Which of 12 films that contain iodine has a band gap of 1.5 eV, within 0.2 eV? The band gap is calculated for one candidate at a time with PBEsol in GPAW.

The table lists the mean nearest-neighbour distance of each candidate, taken from earlier calculations.

```json
[
  {"candidate": "Cs2GeI6(111)", "crystal structure": "Fm-3m", "film": "13.1 Å", "mean nearest-neighbour distance (Å)": 3.0202},
  {"candidate": "CsI(001)", "crystal structure": "rock salt", "film": "7.6 Å", "mean nearest-neighbour distance (Å)": 3.7578},
  {"candidate": "Na2Li3I5(001)", "crystal structure": "–", "film": "15 Å, Na at the surface", "mean nearest-neighbour distance (Å)": 2.9504},
  {"candidate": "CsBaI3(010)", "crystal structure": "Pnma", "film": "10.5 Å", "mean nearest-neighbour distance (Å)": 3.4196},
  {"candidate": "Ba2ICl3(001)", "crystal structure": "–", "film": "9 Å, I at the surface", "mean nearest-neighbour distance (Å)": 3.0689},
  {"candidate": "CuTe2I(100)", "crystal structure": "P2_1/c", "film": "7.9 Å", "mean nearest-neighbour distance (Å)": 2.5252},
  {"candidate": "Cs3I2Br(110)", "crystal structure": "P4/mmm", "film": "9.4 Å", "mean nearest-neighbour distance (Å)": 3.7394},
  {"candidate": "SrZrPI(11-20)", "crystal structure": "R3m", "film": "6.1 Å", "mean nearest-neighbour distance (Å)": 2.7448},
  {"candidate": "K2In3I5(001)", "crystal structure": "–", "film": "12 Å, K at the surface", "mean nearest-neighbour distance (Å)": 3.2808},
  {"candidate": "InI(001)", "crystal structure": "Cmcm", "film": "9.4 Å", "mean nearest-neighbour distance (Å)": 3.1616},
  {"candidate": "Mg2AsI(11-20)", "crystal structure": "R3m", "film": "6.6 Å", "mean nearest-neighbour distance (Å)": 2.5807},
  {"candidate": "Cs2KI3(001)", "crystal structure": "–", "film": "10 Å, Cs at the surface", "mean nearest-neighbour distance (Å)": 3.5022}
]
```

Earlier results for films that contain iodine show that a larger mean nearest-neighbour distance mostly goes with a larger band gap. This guides the choice of candidates.

First candidate: K2In3I5(001), with a band gap of 2.0 eV. Above the target. The search turns to InI(001), whose mean nearest-neighbour distance is 3.1616 Å, a smaller value. Its result is 1.6 eV. That is close enough to 1.5 eV. This crystal is the one looked for.